**The density of Cu2ZnSnS4 (I-4) as a function of share of S replaced by Se**

Using CP2K with rev-vdW-DF2, we search for the share of S replaced by Se giving Cu2ZnSnS4 (I-4) a density of 4.77 g/cm³, within 0.05 g/cm³. The available settings are 0, 25, 50, 75 and 100 %, and runs are limited to these.

At 100 %, the first result is 5.41 g/cm³. Since the opening run used a limiting setting and its value was too high, only one side is left to try. Running 75 % next gives 5.21 g/cm³. The linear estimate from the last two runs is about 20 %. At 25 %, the nearest setting available, the result is 4.74 g/cm³. Since this falls within the tolerance, no further run is needed.